Goal: find which of 14 crystals of space group P-6m2 has a transverse speed of sound of 7.3 km/s, within 0.1 km/s. The transverse speed of sound is calculated for one candidate at a time with PBE in Quantum ESPRESSO. Each candidate is listed with its mean atomic mass, which is already known.

```
candidate  mean atomic mass (u)
TaNbN2                     75.5
LiScO2                     21.0
SiSn                       73.4
Nb3CN2                     53.1
Ti2BrN                     47.4
RbPb2PBr2                 115.1
AlGaIn2O6                  42.2
Nb2MoCN2                   53.6
ZrMoN2                     53.8
La2Se2S                    93.6
ScV2BrN2                   42.5
Y2Te2Se                   102.4
ScGaIn2O6                  44.0
SiC                        20.0
```

Guide for the choice: in earlier results for crystals of space group P-6m2, mean atomic mass and transverse speed of sound mostly move in opposite directions, a higher mean atomic mass with a lower transverse speed of sound.

A first calculation for Ti2BrN gives 3.9 km/s.

Since the value is too low, SiC is tried next for its lower mean atomic mass of 20.0 u. It gives 7.3 km/s.

That matches the target of 7.3 km/s within the tolerance. Search done after two runs.